The aim is to find which of 12 crystals that contain tin has a longitudinal speed of sound of 7.53 km/s within 0.10 km/s. Calculations with MACE-MPA-0 in MACE treat the candidates one after the other.

All candidates come with a known mean atomic mass, given in the following table.

| candidate | structure | mean atomic mass (u) |
|---|---|---|
| Cs4SnPb3Br12 | Im-3m | 111.5 |
| ZrSi3GeSnN8 | Pm | 34.2 |
| Cu2HgSnSe2S2 | Fmm2 | 83.6 |
| Ge7Sn5 | C2 | 91.8 |
| Li2GeSnN2O2 | Pc | 33.2 |
| GeSn7 | Cm | 112.9 |
| ZnSnO2 | C2/m | 54.0 |
| Ge3Sn2Te4Se | R3m | 104.5 |
| Mg4TiSnO8 | F-43m | 28.0 |
| AuPd3SnBi | P3m1 | 140.7 |
| YPtSn2 | P4/mmm | 130.4 |
| Si3GeSn2 | F222 | 65.7 |

The choice of candidates follows a trend seen in earlier results for crystals that contain tin. In these, a higher mean atomic mass usually comes with a lower longitudinal speed of sound.

We start with YPtSn2 and obtain a longitudinal speed of sound of 3.60 km/s.

Since the result is too low, the next candidate has a lower mean atomic mass. Mg4TiSnO8 (28.0 u) gives 7.60 km/s.

The crystal thus meets the target of 7.53 km/s, and no further candidate is needed.